## Selecting among point defects in crystals that contain arsenic by defect formation energy

Which of 12 point defects in crystals that contain arsenic has a defect formation energy of 0.899 eV, within 0.100 eV? To answer this, the candidates are calculated one at a time with PBE in Quantum ESPRESSO 7.5. The table below lists the outward shift of the neighbours of each candidate. These values come from earlier calculations.

| candidate | crystal structure | defect | mean outward shift of neighbours (Å) |
|---|---|---|---|
| ZnSnAs2 | P3m1 | Zn vacancy, cell of 35 atoms | -0.17 |
| BiSbAs2O10 | P-1 | Sb-on-As antisite, cell of 28 atoms | 0.16 |
| Al2GaAs2P | P3m1 | P-on-As antisite (next to 4 Al), cell of 24 atoms | -0.06 |
| Al3In2Sb4As | R3m | Sb vacancy (site 2 of 4), cell of 29 atoms | -0.50 |
| In2SbAs | P3m1 | In-on-As antisite, cell of 36 atoms | 0.10 |
| Ga3As2P | P3m1 | As vacancy (site 2 of 2), cell of 23 atoms | -0.14 |
| In2AsP | P-4m2 | In-on-P antisite, cell of 32 atoms | 0.18 |
| GaIn3As4 | P-43m | In vacancy, cell of 31 atoms | -0.32 |
| Ga4In2Sb3As3 | P3m1 | As-on-Sb antisite (site 2 of 3), cell of 36 atoms | -0.14 |
| AlAs | zinc blende | Al vacancy, cell of 53 atoms | -0.08 |
| AlGaIn2As4 | P-42m | In vacancy, cell of 31 atoms | -0.28 |
| GaInAsP | R3m | In-on-As antisite, −0.75% biaxial strain in the (0001) plane, cell of 28 atoms | 0.12 |

Earlier work on point defects in crystals that contain arsenic gives a rule. A larger outward shift of the neighbours mostly means a lower defect formation energy. The search follows this rule. The search starts with the P-on-As antisite in Al2GaAs2P. It gives -0.283 eV. This lies below the target. A crystal with a smaller outward shift of the neighbours is tried next: the In vacancy in GaIn3As4, at -0.32 Å. The result is 3.208 eV. This is too high. So the next candidate should have a larger outward shift of the neighbours. It is the As vacancy in Ga3As2P, with an outward shift of the neighbours of -0.14 Å. It gives 2.864 eV. This lies above the target. A crystal with a larger outward shift of the neighbours is tried next: the Al vacancy in AlAs, at -0.08 Å. The result is 2.846 eV. The wanted outward shift of the neighbours lies between -0.08 Å and -0.06 Å, judging by the results and the rule that guided the search. No untried candidate falls in this range. The search therefore ends here, after four runs. The closest value was -0.283 eV, for the P-on-As antisite in Al2GaAs2P.